## Finding the biaxial strain in the (110) plane that gives HfPtSi (half-Heusler) a set density

Target: a density of 11.71 g/cm³ for HfPtSi (half-Heusler), within 0.02 g/cm³. Calculations with PET-MAD-S 1.6 in UPET search over biaxial strain in the (110) plane. The search is limited to runs at -1, 0, +1 and +2 %.

Starting at 0 % gives 11.96 g/cm³.
The current value is too high. As stretching a crystal usually lowers its density, the search steps to +2 % and obtains 11.71 g/cm³.
That meets the target of 11.71 g/cm³ within tolerance. The search stops here, after two runs.